Looking through crystals that contain fluorine for a given density

Among 12 crystals that contain fluorine, which one has a density of 5.7 g/cm³ to within 0.2 g/cm³? We calculate the density with PBE in the unnamed plane-wave code, taking one candidate at a time.

As a guide, the following table lists the known mean atomic mass of each candidate.

| candidate | structure | mean atomic mass (u) |
|---|---|---|
| ZrF | wurtzite | 55.1 |
| NaF | zinc blende | 21.0 |
| TeF | zinc blende | 73.3 |
| NaGaF2 | P-3m1 | 32.7 |
| PbF2 | I4/mmm | 81.7 |
| KSbF3 | cubic perovskite | 43.6 |
| Y2SiClF | P3m1 | 52.1 |
| YF4 | I4/mmm | 33.0 |
| MgF | Cmcm | 21.7 |
| Ca2BF | P-3m1 | 27.5 |
| SrF2 | fluorite | 41.9 |
| Hf3F2 | Pm-3m | 114.7 |

The search is guided by a trend seen in earlier results for crystals that contain fluorine, namely that those with a higher mean atomic mass mostly also have a higher density.

1. For MgF, the first candidate, the calculation yields 2.3 g/cm³.
2. Since the value is too low, we choose ZrF, which has a higher mean atomic mass of 55.1 u. The calculation yields 5.6 g/cm³.

This is close enough to the target of 5.7 g/cm³, so this is the crystal we set out to find.